**GaAlP2 (P3m1): the biaxial strain in the (0001) plane that gives a wanted in-plane stress**

At which biaxial strain in the (0001) plane does the in-plane stress of GaAlP2 (P3m1) reach -4.364 GPa, within 0.400 GPa? Calculations with PBEsol in VASP 6.6.1 answer this. We can run at -2, -1, +1 and +2 % and at no other setting.

A first calculation at +2 % yields 3.611 GPa. The current value is too high. More stretching needs more tensile stress, so -1 % is the next choice, and it gives -2.035 GPa. A linear estimate from the last two runs puts the target at about -2.2 %, so we run the closest setting, -2 %, and get -4.167 GPa. This lies close enough to the target of -4.364 GPa, and the search is complete after three runs.